Tuning the lattice parameter a of GaIn3O6 (R3) by share of In replaced by Sc

This search aimed to find the share of In replaced by Sc that brings the lattice parameter a of GaIn3O6 (R3) to 5.332 Å, within 0.007 Å. All runs used PBEsol in VASP. The possible settings were 0, 33.3, 66.7 and 100 %, and runs were restricted to these.

We started at 0 %, which gave 5.392 Å.

After the first run at the end of the range gave too high a value, the only settings left were on one side of it. We ran 33.3 % next. The result was 5.335 Å. This was within the tolerance, so the search ended after two runs.